To determine the share of Li replaced by Cs at which LiBr (rock salt) attains a lattice parameter a of 6.4230 Å, within 0.0900 Å, a series of AM05 calculations was carried out in SIESTA 5.4.2. Calculations are available only at 0, 25, 50, 75 and 100 %, so the search is confined to these settings.

The search begins at 0 %, where the value is 5.4973 Å.

With the first run placed at one end of the range of settings and its result too low, the remaining candidates all lay on one side, and the following run, at 25 %, gave 6.3642 Å.

That result falls within the tolerance, which brought the search to an end.